Calculations with rigid-ion Morse in LAMMPS are carried out at several settings of biaxial strain in the (001) plane in order to determine where the in-plane stress of ZrSi2O6 (C222) reaches -2.1 GPa, within 0.2 GPa. Calculations are available only at the following settings: -2.4, -1.2, +1.2 and +2.4 %.

Starting at +1.2 %, the value obtained is 1.0 GPa.
The present value is too high. As more stretching needs more tensile stress, the appropriate next setting is -1.2 %. The calculation at this setting gives -1.0 GPa.
A straight line through the last two runs reaches the target at about -2.5 %. The nearest available setting is -2.4 %, which gives -2.1 GPa.
As this lies within the tolerance, the search terminates here.